On the biaxial strain in the (100) plane needed for a given maximum zone-centre phonon frequency without LO shift in NbAs (I4_1md)

The question here is the biaxial strain in the (100) plane at which NbAs (I4_1md) attains a maximum zone-centre phonon frequency without LO shift of 271.87 cm⁻¹, within 0.80 cm⁻¹, and it is answered by calculations with r2SCAN in VASP. Runs could be performed at -2.4, -1.2, 0, +1.2 and +2.4 % and at no other settings.

The first run, at 0 %, gives 267.93 cm⁻¹. A second run at +1.2 % is needed, because the value is too low and one run does not reveal which way to move. It gives 264.59 cm⁻¹. On a straight line through the two latest results, the target falls at about −1.4 %, and the run at −1.2 %, the nearest available setting, gives 271.74 cm⁻¹. Since this is within the tolerance of the target value, the search was complete after three runs.